Exercise: finding a target shear modulus among crystals of space group Cm that contain ruthenium

Among 15 crystals of space group Cm that contain ruthenium, which one has a shear modulus of 86.1 GPa, to within 3.0 GPa? Each candidate is calculated in turn with MACE-MPA-0, using MACE 0.3.16.

The table below lists the mean nearest-neighbour distance of every candidate, taken from earlier calculations.

| candidate | mean nearest-neighbour distance (Å) |
|---|---|
| NiPd2RuSi8 | 2.400 |
| Fe2Co3Ni6Ru | 2.500 |
| VCoNiRuSi8 | 2.331 |
| Co3RuSi2Ge2 | 2.373 |
| TaNb2CoRu8 | 2.707 |
| BaSrZrRuO6 | 2.187 |
| Co2NiRu2Si10 | 2.343 |
| Co5Ru3Si8 | 2.336 |
| FeCo3Ni6Ru2 | 2.504 |
| Co2Pt5RuSi8 | 2.356 |
| Ta2RuCN2 | 2.024 |
| Ru8Si7Ge | 2.461 |
| Co2NiRuSi8 | 2.330 |
| CoNiPdRuSi8 | 2.341 |
| NiPtRu2 | 2.610 |

In earlier results for crystals of space group Cm that contain ruthenium, crystals with a larger mean nearest-neighbour distance have usually had a higher shear modulus. The search makes use of this trend. First, VCoNiRuSi8 is calculated, giving a shear modulus of 46.6 GPa. Too low. A larger mean nearest-neighbour distance should help, so Fe2Co3Ni6Ru is next, with a mean nearest-neighbour distance of 2.500 Å. It gives 87.8 GPa. This is the crystal we were looking for, so the search stops here.